Finding the biaxial strain in the (100) plane that gives Ga5In3TeSe7 (Cm) a target mean nearest-neighbour distance

Here the goal is a mean nearest-neighbour distance of 2.5226 Å for Ga5In3TeSe7 (Cm), to within 0.0010 Å, by adjusting the biaxial strain in the (100) plane. I did the calculations with PBE+D3(BJ) in GPAW 26.7.0. The only settings I can do runs at are 0, +0.8, +1.6 and +2.4 %.

My first run was at 0 %, which gives 2.5191 Å. The result so far is too low, and stretching a crystal usually moves its atoms apart. That points to +1.6 %, and the run there gave 2.5319 Å. Fitting a straight line to the last two points puts the target near +0.44 %, so I ran the closest available setting, +0.8 %, and got 2.5255 Å. The target of 2.5226 Å lies between the results for 0 % and +0.8 %, which are neighbouring settings, but neither result is within the tolerance. The closer one is +0.8 %, with 2.5255 Å. A straight line between the two results reaches the target at about +0.44 %.